**Matching a wanted formation energy within a set of crystals that contain palladium**

Which of 10 crystals that contain palladium has a formation energy of −0.9899 eV/atom, within 0.0400 eV/atom? The formation energy is calculated for one candidate at a time with PBEsol in VASP.

Earlier calculations provide the volume per atom for every candidate, as given in the following table.

| candidate | structure | volume per atom (Å³) |
|---|---|---|
| Fe2CoPd2 | I4mm | 12.58 |
| Mn2CoNi4Pd | Pmmm | 11.30 |
| BaPd3O4 | Cmmm | 15.71 |
| Ca2MgZnPd | Imm2 | 23.25 |
| LaPdSn | P-62m | 23.18 |
| Pd4SnN4 | P-43m | 14.01 |
| CoPd2Si6 | I4/mmm | 14.54 |
| MnFePd6 | P4/mmm | 14.13 |
| Zn3Pd3GeSn | Pm | 15.27 |
| CoNi6Pd | R-3m | 11.08 |

The selection is guided by a trend seen in earlier results for crystals that contain palladium: those with a larger volume per atom tend to have a lower formation energy.

For the first candidate, Fe2CoPd2, the formation energy comes out as 0.0132 eV/atom.

Being too high, the last result points to a larger volume per atom. LaPdSn, with 23.18 Å³, is calculated next and gives −0.9708 eV/atom.

This crystal therefore meets the requirement, and the search concludes after two runs.